Our aim is a minimum direct gap of 0.304 eV for BiSbTe2S (R3m), within 0.009 eV. The setting to vary is the biaxial strain in the (0001) plane, and each run is an LDA calculation in SIESTA 5.4.2. Runs can be done at -2, -1, 0, +1 and +2 %, but not at any setting in between or beyond.

A first calculation at 0 % yields 0.248 eV. The value is below the target, but one run alone cannot tell us which way to move. A second run at −2 % gives 0.366 eV. A linear estimate from the last two runs points to about −0.9 %. We use −1 %, the nearest setting we can run, and obtain 0.301 eV. This result is close enough, so no further runs are needed.